The aim was to find the biaxial strain in the (0001) plane at which WC (P6_3mc) attained a density of 13.037 g/cm³ within 0.020 g/cm³. Calculations were performed with r2SCAN in VASP 6.6.1. Only the settings -2, -1, 0, +1 and +2 % were available for the calculations.

A first calculation was performed at +2 % and yielded 12.612 g/cm³. The value obtained so far was too low. Since stretching a crystal usually lowers its density, the search moved to 0 %, which gave 12.802 g/cm³.

A straight line through the last two runs reached the target at about −2.5 %. The nearest available setting, −2 %, gave 13.047 g/cm³. This met the target of 13.037 g/cm³ within the tolerance, completing the search after three runs.